The question is which of 15 crystals of space group P-3m1 has a band gap of 4.42 eV, within 0.20 eV. The band gap is calculated for one candidate at a time with HSE06 in VASP. Before these calculations, all structures were relaxed with r2SCAN. For every candidate, the known mean atomic mass is given in the following table.

```
candidate,mean atomic mass (u)
Hf2N2O,80.20
BaHfP2O8,42.15
BaHfN2O8,39.32
Mg2ZnN2,28.40
La2O3,65.16
Ba3HfSn2O9,64.79
ZrPdTe4,118.01
Hg3Se2S,131.96
Sr2CaSe3,75.37
Rb2PtC2,78.01
La2Se3,102.95
Al2InNi3,57.48
Ca2MgS3,33.44
NaLi2LaBi2,98.96
La2S3,74.80
```

In earlier results for crystals of space group P-3m1, the band gap is mostly smaller where the mean atomic mass is higher. This is used to choose the next candidate.

1. First in line is La2S3, whose band gap is 3.18 eV.
2. This is too low, so a crystal with a lower mean atomic mass is next: Ba3HfSn2O9, with 64.79 u. It gives 4.33 eV.

That value lies close enough to 4.42 eV, and this crystal ends the search after two runs.